Finding the biaxial strain in the (001) plane that sets the mean nearest-neighbour distance of Zn4PdPt3 (Pmm2)

We look for the biaxial strain in the (001) plane at which Zn4PdPt3 (Pmm2) has a mean nearest-neighbour distance of 2.641 Å, within 0.001 Å. The runs use SevenNet-l3i5 in SevenNet. Calculations exist for 0, +0.75, +1.5 and +2.25 % and for no other settings.

Starting at 0 % yields 2.645 Å. After a first run at the end of the range that came out too high, only one direction is left. +1.5 % gives 2.636 Å.

A straight line through the last two points gives about +0.67 %. The nearest available setting is +0.75 %. It yields 2.641 Å. This is within the tolerance, so the search ends.